**Finding a target band gap among crystals that contain aluminium**

The task was to find a crystal with a band gap of 1.0 eV, within 0.1 eV, among 10 crystals that contain aluminium. Calculations used LAK in VASP, one crystal after another. The crystal structures had been relaxed with PBE before these calculations.

Each candidate came with a known mean atomic mass, shown below.

```
candidate	structure	mean atomic mass (u)
AlGaIn2P4	Fmm2	56.3
AlGaIn2As4	Fmm2	78.3
AlGaIn2N4	Fmm2	47.8
AlGaIn2Sb4	Fmm2	101.7
AlGaSbP	P3m1	62.4
Zr10Al3Sb3	P-62m	84.9
AlH3S3	P2_12_12_1	18.0
GaAl3N4	P3m1	25.8
Al3Ga2As3P2	Cm	50.7
Al2Ga2As3P	R3m	56.1
```

We relied on a trend seen in crystals that contain aluminium. Where the mean atomic mass was higher, the band gap was mostly smaller. The next candidate was picked on that basis.

A first calculation on AlGaIn2P4 gave a band gap of 2.1 eV. Above the target. A crystal with a higher mean atomic mass was needed. We took AlGaIn2As4 (78.3 u), which gave 1.0 eV. That was within the tolerance, so this crystal was the one sought. No more crystals were tried.